Calculations with PBE in VASP 6.6.1 are used to determine the biaxial strain in the (001) plane at which SrHf2PbO6 (Pmm2) attains a band gap of 3.04 eV, to within 0.03 eV. Only the settings -3, -1.5, 0, +1.5 and +3 % are open to calculation, which means that the value in question has to be located within this fixed set.

We begin at 0 %, where the calculation gives 3.33 eV. Being too high, this calls for a change of setting, but its direction cannot be told from one run. A second run at -3 % gives 3.69 eV.

Taking the last two results as lying on a straight line gives an estimate of about +2.4 % for the target. The closest setting available is +3 %, where the calculation gives 2.98 eV. Since the target falls between the values found at 0 % and +3 %, we try +1.5 %, which lies between them, and obtain 3.15 eV. Between +1.5 % and +3 % there is no further setting to try, and neither of them brings the result within the tolerance of the target. The closest approach is that of +3 %, which gives 2.98 eV. If the result varied linearly between the two, it would reach 3.04 eV at about +2.5 %.